### Looking through crystals that contain zinc for a crystal with a given maximum zone-centre phonon frequency without LO shift

Among 11 crystals that contain zinc, we look for a maximum zone-centre phonon frequency without LO shift of 502.7 cm⁻¹, give or take 20.0 cm⁻¹. The candidates are calculated one after another using CHGNet 0.3.0 in the chgnet package.

For each candidate, the bulk modulus is known from earlier calculations and appears below.

| candidate | bulk modulus (GPa) |
|---|---|
| Y2ZnNiO6 (R-3) | 159 |
| YZn (CsCl type) | 54 |
| Zn2SeS (P-4m2) | 38 |
| ZnS (wurtzite) | 67 |
| ZnTeO4 (P2/c) | 98 |
| MgZn2O3 (P3m1) | 113 |
| ZnCdCo4O8 (F-43m) | 121 |
| ZnFeNiO4 (Imma) | 97 |
| LaZn (CsCl type) | 44 |
| LiZnP (half-Heusler) | 54 |
| MgZnMo2O8 (P2) | 107 |

In earlier results for crystals that contain zinc, bulk modulus and maximum zone-centre phonon frequency without LO shift mostly rise together: a higher bulk modulus tends to mean a higher maximum zone-centre phonon frequency without LO shift.

1. First up is ZnCdCo4O8. Its maximum zone-centre phonon frequency without LO shift is 623.7 cm⁻¹.
2. With the result above the target, the next choice is MgZnMo2O8, which has a lower bulk modulus of 107 GPa. Its result is 789.3 cm⁻¹.
3. The result for MgZnMo2O8 moved away from the target, against the rule of thumb, so the bulk modulus is not all that counts. The search goes on. With the result above the target, the next choice is YZn, which has a lower bulk modulus of 54 GPa. Its result is 99.9 cm⁻¹.
4. From a straight line through the last two points, the target should sit at a bulk modulus of about 85 GPa. ZnFeNiO4, at 97 GPa, is the closest one left and gives 507.8 cm⁻¹.

This crystal is the one we were looking for, and the search stops here.